### Finding the share of Ge replaced by Sb that gives Y2MgGe2 (P4/mbm) a chosen mean nearest-neighbour distance

At what share of Ge replaced by Sb does the mean nearest-neighbour distance of Y2MgGe2 (P4/mbm) come to 2.74 Å, give or take 0.01 Å? This search answers the question with PBEsol calculations run in VASP. Runs are available at 0, 25, 50, 75 and 100 % and at no other settings.

A first calculation at 25 % returns 2.78 Å. The value lies above the target. One point does not show the direction of change, so we try 75 % next and get 2.94 Å.

The direction was wrong. A run at 0 %, on the other side, yields 2.74 Å. That is within the tolerance, and the search stops here, after three runs in total.